## Looking among crystals that contain strontium for one with a given effective hole mass

To find a crystal among 12 crystals that contain strontium with an effective hole mass of 0.887 mₑ (within 0.070 mₑ), I calculated candidates one at a time using LDA in SIESTA. The table below lists the minimum direct gap of each candidate, as known from earlier calculations.

| candidate | minimum direct gap (eV) |
|---|---|
| SrTiGaIr (F-43m) | 0.8 |
| SrCaAsI (Pmm2) | 1.1 |
| SrTe (rock salt) | 2.6 |
| SrZn2P2 (P-3m1) | 1.0 |
| Sr2LiAuO4 (P4/mmm) | 1.2 |
| SrZrAl2O6 (I-42m) | 2.8 |
| Sr2HfSnO6 (C2/m) | 4.1 |
| SrTaNO2 (P4mm) | 0.6 |
| SrCdAsF (P4/nmm) | 1.0 |
| Sr2ZrSnO6 (C2/m) | 3.8 |
| BaSrZr2O6 (Amm2) | 3.4 |
| Sr3Ga2Cl2O5 (I4/mmm) | 2.7 |

To pick the next candidate, it helps that earlier results for crystals that contain strontium show the effective hole mass mostly rising with the minimum direct gap: a larger minimum direct gap tends to mean a larger effective hole mass.

1. A first run on SrTaNO2 yields 0.544 mₑ.
2. The value falls short, so the choice falls on SrCaAsI, which has a larger minimum direct gap of 1.1 eV. It gives 0.847 mₑ.

With that, the search is over, since this crystal meets the target within tolerance.